# Selection of a crystal by elastic constant C11 among crystals that contain titanium

The task is to find which of 16 crystals that contain titanium has an elastic constant C11 of 451.63 GPa, within 10.00 GPa. The elastic constant C11 is calculated for one candidate at a time with PET-OMat-S in UPET. Values of formation energy for each candidate, from earlier calculations, are listed below.

| candidate | structure | formation energy (eV/atom) |
|---|---|---|
| TiVMnFe | P4mm | −0.330 |
| TiNi9Mo2 | R3m | −0.162 |
| TiGa2Ag | Heusler | −0.081 |
| TiTaWC3 | I4mm | −0.489 |
| Ti4ZnSiC2 | P-6m2 | −0.708 |
| Ti2TaAl11Ni2 | P4mm | −0.334 |
| TiNi2Cu | R3m | 0.025 |
| Ti5Al10Rh | P4mm | −0.472 |
| HfTiB2 | P4/mmm | −0.339 |
| Ti2SnB | P6_3/mmc | −0.515 |
| Ti4AlSiC2 | P-6m2 | −0.777 |
| Ti2Fe4PbC | R-3m | 0.311 |
| ZrTi4N5 | R-3m | −1.758 |
| Ti2CoCu | P4/nmm | −0.162 |
| TiNb3N4 | R-3m | −1.127 |
| Ti3TaC2 | P6_3/mmc | −0.600 |

Earlier results show that elastic constants C11 of crystals that contain titanium mostly fall as their formation energies rise. The choice of candidates follows this.

Ti4AlSiC2 is calculated first and gives 289.83 GPa. Below target. Next is ZrTi4N5, with a lower formation energy (−1.758 eV/atom). Result: 447.80 GPa. The crystal therefore matches the target, and no further candidates are needed.